## Matching a target minimum direct gap within a set of crystals of space group P3m1

Sought: which of 9 crystals of space group P3m1 has a minimum direct gap of 3.40 eV, within 0.20 eV. The minimum direct gap is calculated with rev-vdW-DF2 in CP2K, one candidate at a time. Relaxation of the structures was done earlier, with r2SCAN, a different method.

Known in advance for all candidates is the mean atomic mass, given in the following table.

```
candidate	mean atomic mass (u)
Zn3Te2Se	88.39
GeC	42.32
SnC	65.36
SiC	20.05
Zn4TeSeS2	66.53
Cd3Te2Se	111.90
Sc5BN6	26.64
Mg4TiSiO8	21.51
Mg4SiGeO8	23.28
```

Earlier results for crystals of space group P3m1 show that those with a higher mean atomic mass mostly have a smaller minimum direct gap. This was used to guide the choice.

Zn3Te2Se is calculated first. Its minimum direct gap comes out as 0.42 eV. Below target, so the next candidate has a lower mean atomic mass: Sc5BN6 at 26.64 u, giving 1.92 eV. The value lies below the target. A lower mean atomic mass is therefore sought, and SiC, at 20.05 u, gives 3.21 eV. This crystal matches the target, so the search is stopped. Total: three runs.